Which of 12 crystals that contain tungsten has a volume per atom of 18.560 Å³, within 0.600 Å³? Candidates are calculated one after another with optB88-vdW in CP2K 2026.2.

The table lists the candidates with their known mean atomic masses.

```
candidate    structure  mean atomic mass (u)
WSnTe4            P3m1                135.49
WSn3Te8          P-6m2                130.06
TaW3Te2Se6       P-6m2                121.79
HfWMo2Se3S5         Pm                 79.29
WMo3S8            Imm2                 60.68
WMoTe2S2         P-6m2                 99.85
ZrTiWSi6            P2                 54.60
TaNbW2Se8         Pmm2                106.11
NbWMo2S8         P-6m2                 60.43
WMo3Te8           Imm2                124.37
ScHfVW2Mo           Cm                123.00
TaWAs2            Pmm2                128.66
```

Within crystals that contain tungsten, earlier results link a higher mean atomic mass to a larger volume per atom in most cases, which guides the choice of candidates.

The first candidate is HfWMo2Se3S5, with a volume per atom of 20.247 Å³. With the result too high, WMo3S8 is chosen for its lower mean atomic mass of 60.68 u. It returns 18.486 Å³. This is the crystal the search was looking for, found after two runs.